Our target is a minimum optical phonon frequency of 238 cm⁻¹ for NiSi2 (fluorite), within 1 cm⁻¹. We vary the biaxial strain in the (110) plane and calculate each setting with MACE-MPA-0 in MACE. At present the workflow accepts just the settings 0, +0.75, +1.5 and +2.25 %.

We begin with a run at 0 %, which gives 263 cm⁻¹. At the outermost setting the first run gives a value that is too high. The remaining candidates all lie on one side, and the next run, with +0.75 %, gives 254 cm⁻¹.

A linear estimate from the last two runs puts the target near +2.08 %. We run the nearest available setting, +2.25 %, and get 238 cm⁻¹. This falls within the tolerance, which completes the search in three runs.